## Targeting a given maximum zone-centre phonon frequency without LO shift within crystals of space group Pmm2

Among 8 crystals of space group Pmm2, a crystal with a maximum zone-centre phonon frequency without LO shift of 433.46 cm⁻¹, within 8.00 cm⁻¹, was sought. The maximum zone-centre phonon frequency without LO shift was calculated for one candidate at a time with PBE+D3(BJ) in the unnamed plane-wave code. Earlier calculations give the following values of the bulk modulus for the candidates.

| candidate | bulk modulus (GPa) |
|---|---|
| ZnBeTeSe | 27 |
| ZnSn3O4 | 32 |
| WMo3S8 | 62 |
| Ti2BrN2Cl | 47 |
| NbW2MoS8 | 63 |
| SrHgPBr | 24 |
| ZnCdTeSe | 28 |
| ReW2MoS8 | 58 |

For crystals of space group Pmm2, earlier results indicate that the maximum zone-centre phonon frequency without LO shift tends to be higher when the bulk modulus is higher. This was used to select the next candidate. The search starts with ZnBeTeSe, which gives 415.92 cm⁻¹. Since the value falls short of the target, ZnCdTeSe was taken next because of its higher bulk modulus of 28 GPa. The result is 186.26 cm⁻¹. The result for ZnCdTeSe moved away from the target, contrary to the rule of thumb, so the bulk modulus alone does not determine the outcome. The search was continued. To raise the result, a candidate with a higher bulk modulus was selected: ReW2MoS8, with 58 GPa. It gives 432.13 cm⁻¹. With this result within the tolerance, the search is complete. It required three runs.